Screening crystals of space group R-3m for a target volume per atom

Which of 9 crystals of space group R-3m has a volume per atom of 8.30 Å³, within 0.90 Å³? Runs with SevenNet-l3i5 in SevenNet test one candidate at a time. For every candidate, the mean atomic mass is known in advance. It is listed below.

```
candidate   mean atomic mass (u)
Li2Mn3CoO8                  26.1
Ge2TeS3                     61.5
Sc2Al2InN5                  32.9
Na2HCl                      20.6
LiHF2                       11.5
Sn2Te3Se                   116.5
Pd3Bi2Te2                  141.8
SnPbTe2                    145.3
Ir3Sn2S2                   125.5
```

Earlier data on crystals of space group R-3m: mean atomic mass and volume per atom mostly rise together. So a higher mean atomic mass points to a larger volume per atom. This guides the selection. The first candidate, Pd3Bi2Te2, gives 22.93 Å³. The result is too high. Next is a crystal with a lower mean atomic mass: Ge2TeS3, with 61.5 u. It gives 22.49 Å³. This is too high. The next choice is Na2HCl, whose mean atomic mass is lower, at 20.6 u. It gives 19.44 Å³. The last result is too high, so the search moves to a lower mean atomic mass. LiHF2 (11.5 u) gives 8.90 Å³. The result is within the tolerance. This crystal is the answer. The search took four runs.